## Finding the shear strain between [010] and [100] at which ZrHfCo4Si4 (Cmmm) has a desired mean nearest-neighbour distance

This study addressed the shear strain between [010] and [100] required for a mean nearest-neighbour distance of 2.318 Å in ZrHfCo4Si4 (Cmmm), within 0.001 Å. The mean nearest-neighbour distance was calculated with PBEsol using Quantum ESPRESSO 7.5. Only the settings 0, +1.8, +3.6 and +5.4 % were available for the calculations.

The starting point was 0 %, with a result of 2.346 Å. With the first result too high at an end of the available range, all remaining candidates lay on a single side. +1.8 % was tried next and gave 2.337 Å. A linear estimate from the last two runs placed the target near +5.6 %. The run at +5.4 %, the closest available setting, yielded 2.318 Å. With this value within the tolerance, the search ended.